## Progress on finding the biaxial strain in the (10-10) plane that gives InAs (wurtzite) the wanted volume per atom

At what biaxial strain in the (10-10) plane does the volume per atom of InAs (wurtzite) come to 29.498 Å³, within 0.040 Å³? To answer this, we ran calculations with MACE-MPA-0 in MACE at a sequence of settings. Our runs are restricted to -0.8, 0, +0.8 and +1.6 %, which means any answer must come from among these points.

A first run at +1.6 % yielded 30.278 Å³. Since stretching a crystal usually gives it more volume, and the value found so far was too high, the search shifted to +0.8 %, where the result was 30.005 Å³.

The last two runs, joined by a straight line, point to about −0.69 %. At −0.8 %, the nearest setting we could use, the calculation gave 29.474 Å³. That is close enough to the target of 29.498 Å³, and no further runs were needed.